How to pick, from crystals of space group I4/mmm, a crystal with a given Fermi velocity

The task is to pick out, from 12 crystals of space group I4/mmm, one that has a Fermi velocity of 12.44 ×10⁵ m/s within 0.40 ×10⁵ m/s. We calculate the Fermi velocity for a single candidate at a time with WC, run in GPAW 26.7.0. For these calculations we started from crystal structures that had been relaxed with PBEsol. We already know the mean atomic mass for all candidates, and it is listed below.

```
candidate  mean atomic mass (u)
PtBi2                    204.35
In3Au                    135.36
LiAg3                     82.64
InPb2                    176.41
Zn2Au                    109.24
Cu2Au                    108.02
Fe2CoNi                   57.33
InHg2                    172.00
In                       114.82
Fe2Si                     46.59
Na3In                     45.95
Fe2CoPt                   91.43
```

To choose among the candidates, we rely on earlier results for crystals of space group I4/mmm. In those, a higher mean atomic mass has mostly been accompanied by a higher Fermi velocity.

1. A first calculation for Cu2Au gives 10.47 ×10⁵ m/s.
2. That falls short of the target, so we move to a higher mean atomic mass and calculate In3Au (135.36 u). The result is 12.61 ×10⁵ m/s.

That is close enough to 12.44 ×10⁵ m/s, which makes this crystal the one we wanted. We needed two runs to find it.